### Finding the biaxial strain in the (010) plane that gives WMo (Cmmm) a chosen mean nearest-neighbour distance

For WMo (Cmmm), a mean nearest-neighbour distance of 2.7340 Å is targeted, with a tolerance of 0.0010 Å. The biaxial strain in the (010) plane is varied, and each setting is calculated with PBE in Quantum ESPRESSO 7.5. Each calculation must use one of the settings 0, +1.5, +3 and +4.5 %. Settings outside this list are not available.

The search begins at 0 %, which gives 2.7440 Å. The first run was made at an extreme setting. Its result was too high. This left only the settings on one side as candidates. The next choice was +1.5 %, which gave 2.7346 Å. This result lies within the tolerance, so the search ends here.